At which biaxial strain in the (001) plane does the mean nearest-neighbour distance of Pt5Se4 (P2_1/c) reach 2.5110 Å, within 0.0020 Å? Calculations with GFN1-xTB in tblite 0.8.0 are used to answer this question. Within this study, a crystal can be computed at -4.5, -3, -1.5 and 0 % only.

The first run, at 0 %, gives 2.5350 Å. It is well established that stretching a crystal usually moves its atoms apart. As the current result was too high, the setting -1.5 % was the sensible next choice, and it returned 2.5256 Å. The two latest results, joined by a straight line, suggest about -3.8 %. At -4.5 %, the closest available value, the calculation gives 2.5047 Å. Drawing a straight line through the last two points places the target near -3.6 %. The run is made at -3 %, the nearest possible setting, and returns 2.5155 Å. This search finds no suitable setting. The results for the neighbouring settings -4.5 % and -3 % enclose 2.5110 Å, though neither comes within the tolerance. The nearer result belongs to -3 %, at 2.5155 Å, and a linear interpolation between the pair meets the target at about -3.6 %.